Our goal was a lattice parameter a of 5.181 Å, within 0.002 Å, for CoNi3Si3Ge (Pm). The question was which pressure gave this, and we found out by calculation with PBEsol in the unnamed code. We could only run calculations at 0, 1.5, 3 and 6 GPa, so we limited the search to these settings.

The first run, at 3 GPa, gave 5.175 Å.

We were too low at this stage. Since pressure usually shortens the lattice parameters, we moved to 1.5 GPa, on the side that should correct this. That run gave 5.185 Å.

The search ended without a setting that worked. The target of 5.181 Å lay between the results for 1.5 GPa and 3 GPa, which were neighbours among the available settings, but neither result was within the tolerance. The closer one was 1.5 GPa, with 5.185 Å. A straight line between the two results reached the target at about 2.1 GPa.